**A chosen basal-plane thermal expansion coefficient at 300 K sought among crystals that contain phosphorus**

Calculations with PBEsol in VASP 6.6.1 were used to find, among 10 crystals that contain phosphorus, one whose basal-plane thermal expansion coefficient at 300 K is 2.7 ×10⁻⁶/K, within 0.5 ×10⁻⁶/K. One candidate was calculated at a time. The table below gives the shear modulus for each candidate, as obtained in earlier calculations.

| candidate | structure | shear modulus (GPa) |
|---|---|---|
| Al3GaAs3P | R3m | 42 |
| AlGaBP3 | P3m1 | 60 |
| B3PN2 | I-4m2 | 253 |
| InP | wurtzite | 32 |
| Ca2PBr | R-3m | 24 |
| Ga2PN | R3m | 57 |
| KSnP | P6_3mc | 20 |
| AlGa3P4 | P3m1 | 50 |
| VP | NiAs type | 114 |
| Mg2PI | R-3m | 27 |

The candidates were chosen with the help of earlier results for crystals that contain phosphorus, in which a higher shear modulus mostly goes together with a smaller basal-plane thermal expansion coefficient at 300 K.

The first candidate taken was VP, and its basal-plane thermal expansion coefficient at 300 K came out as 9.5 ×10⁻⁶/K.

The result exceeded the target, and B3PN2, whose shear modulus was 253 GPa, was chosen for its higher shear modulus. It gave 2.7 ×10⁻⁶/K.

This crystal is therefore the one that was looked for, and the search was ended there.